## Searching over number of layers for a target band gap in MoS2 (P6_3/mmc)

Our question: at what number of layers does the band gap of MoS2 (P6_3/mmc) reach 1.062 eV, within 0.030 eV? We answer it with PBE+rVV10L calculations in VASP 6.6.1. The available settings are 1, 2, 3 and 5 layers. No values in between can be computed here.

Run one, at 3 layers, gives 1.193 eV. The result lies above the target. One run gives no direction, so we test 1 layer. That gives 1.738 eV. Wrong direction. The next run is on the other side, at 5 layers. There the value is 1.065 eV. This is close enough to the target of 1.062 eV. We stop here.